The task is to find a crystal with a formation energy of -1.20 eV/atom, within 0.04 eV/atom. There are 10 crystals that contain vanadium to choose from. We calculate them one by one with MACE-MPA-0 in MACE 0.3.16. We already have the mean nearest-neighbour distance for all candidates from earlier calculations. They are listed below.

```
candidate,structure,mean nearest-neighbour distance (Å)
V2MnCoSb2,R3m,2.49
VGe3S8,Immm,2.35
V2CoNiSi2,P-4m2,2.34
V3Pt,Pm-3n,2.47
TaVC2,P2/m,2.11
TaNb3V2C3,Cm,2.12
HfV4N5,Immm,2.04
VCrSe4,Imma,2.50
Ti2V,Cmcm,2.61
ZrNb2VN4,P3m1,2.18
```

Earlier results hold a useful hint for crystals that contain vanadium. Those with a larger mean nearest-neighbour distance tend to have a higher formation energy. So the mean nearest-neighbour distance guides the search. The first candidate is TaVC2. Its formation energy comes out as -0.54 eV/atom. Too high. We need a smaller mean nearest-neighbour distance, so we take HfV4N5 (2.04 Å). It gives -1.18 eV/atom. The result is close enough to -1.20 eV/atom, and the search stops here.